Among 11 crystals that contain beryllium, one is to be found whose band gap equals 1.7 eV within a tolerance of 0.4 eV. The candidates are calculated one after another, with G0W0@PBE in VASP 6.6.1. All structures used here had been relaxed beforehand, with PBEsol. The mean atomic mass of each candidate is already known and is listed below.

```
candidate     structure  mean atomic mass (u)
MgBe3O4              Pm                 14.42
LiBe2BO3F2          R32                 13.53
BeS            wurtzite                 20.54
BeO         zinc blende                 12.51
BeO            P4_2/mnm                 12.51
BeF2             rutile                 15.67
BeF2           fluorite                 15.67
BeHgS2              R3m                 68.43
BeF2             P6_222                 15.67
ZnBeO2           Pmn2_1                 26.60
BeCdSeS            P3m1                 58.11
```

The selection is guided by earlier results for crystals that contain beryllium, in which a higher mean atomic mass mostly accompanies a smaller band gap.

A first calculation is made for BeF2 (rutile), giving 13.2 eV. Since the result exceeds the target, the next candidate should have a higher mean atomic mass. BeHgS2 is chosen (68.43 u), and 1.7 eV is obtained. Since the target of 1.7 eV is met within the tolerance, this crystal is taken as the answer.